Selecting a crystal with a target band gap from crystals that contain germanium

Among 9 crystals that contain germanium, the aim was to find one with a band gap of 1.5 eV within 0.1 eV. The band gap was calculated for one candidate at a time with PBE0 in VASP. All crystal structures had been relaxed with LDA before these calculations. The search was guided by the known mean atomic mass of each candidate, given in the table below.

| candidate | structure | mean atomic mass (u) |
|---|---|---|
| GePbTe2 | R3m | 134 |
| GeSnTe2 | R3m | 112 |
| Si2Ge | P3m1 | 43 |
| ZnGeP2 | I-42d | 50 |
| Si2GeSn | Pmm2 | 62 |
| Ge5SnN8 | R-3m | 42 |
| GeO2 | rutile | 35 |
| Si2GeO6 | C222 | 25 |
| HfGe5N8 | R-3m | 47 |

Among crystals that contain germanium, earlier results showed that the band gap was mostly smaller where the mean atomic mass was higher, and candidates were chosen accordingly. For HfGe5N8, the first crystal calculated, the result was 3.2 eV. The next candidate, Si2GeSn, was chosen for its higher mean atomic mass of 62 u, because the previous value was too high. It gave 1.3 eV. A linear estimate from the two most recent results put the target near a mean atomic mass of 60 u. The closest remaining candidate was ZnGeP2, with 50 u, which yielded 2.5 eV. The search ended without a match. From the results obtained and the rule that guided the search, the mean atomic mass of the wanted crystal was expected to lie between 50 u and 62 u, but none of the untried candidates fell in that range. The closest result was that of Si2GeSn, at 1.3 eV.